Which biaxial strain in the (0001) plane gives MgAl2SnO6 (P-3m1) a volume per atom of 11.22 Å³, to within 0.01 Å³? PBE+D3(BJ) runs in GPAW settle this. The accessible settings are limited to -3, -2, -1 and 0 %.

The search starts at 0 %, which gives 11.29 Å³. −1 % is chosen next, because the value is too high and stretching a crystal usually gives it more volume. It gives 11.22 Å³. That is within the tolerance. The search stops here, after two runs.